This section searches 10 crystals of space group Pm that contain nitrogen for a band gap of 1.58 eV, with a tolerance of 0.10 eV. The calculations use r2SCAN in the unnamed code and proceed candidate by candidate. The following table gives the mean nearest-neighbour distance of the candidates. The values come from earlier calculations.

| candidate | mean nearest-neighbour distance (Å) |
|---|---|
| HfSi4GeN8 | 1.757 |
| TiSi2Ge3N8 | 1.782 |
| TaNb3P3N | 2.415 |
| TiSi4GeN8 | 1.749 |
| ScAl2GaN4 | 1.916 |
| ZrSi4GeN8 | 1.759 |
| GeSn5N8 | 1.977 |
| Ge2SnN4 | 1.875 |
| SiGe5N8 | 1.803 |
| TiTa2CN2 | 2.086 |

Among crystals of space group Pm that contain nitrogen, a larger mean nearest-neighbour distance has in earlier results mostly gone together with a smaller band gap. The search draws on this tendency.

We begin with ZrSi4GeN8, which gives 3.00 eV.

The value lies above the target. A larger mean nearest-neighbour distance is called for, and GeSn5N8, at 1.977 Å, gives 0.69 eV.

A straight line through the last two results puts the target at a mean nearest-neighbour distance of about 1.893 Å. Among the remaining candidates, Ge2SnN4 comes nearest with 1.875 Å, and it gives 1.53 eV.

With this result the target is met within the tolerance. This crystal is the answer, and the search took three runs.